# Search for the biaxial strain in the (001) plane that gives Ba2ZrSnO6 (P4/mmm) the wanted density

For Ba2ZrSnO6 (P4/mmm), the biaxial strain in the (001) plane was sought at which the calculated density equals 6.18 g/cm³ within 0.02 g/cm³. All runs used MACE-MPA-0 in MACE 0.3.16. At -1.2, 0, +1.2 and +2.4 %, and at no other setting, runs could be performed.

The search begins at -1.2 %, where the result is 6.51 g/cm³. So far the result is too high, and stretching a crystal usually lowers its density. The search therefore moves to +1.2 %, where the value is 6.30 g/cm³. Next, +2.4 % is chosen as the available setting nearest to +2.6 %, where a straight line through the last two results meets the target. It gives 6.19 g/cm³. This lies within the tolerance, so the search ends here.

In the table that follows, each run mentioned above appears in the order in which it was performed.

```
strain (%)  density (g/cm³)
-1.2                   6.51
1.2                    6.30
2.4                    6.19
```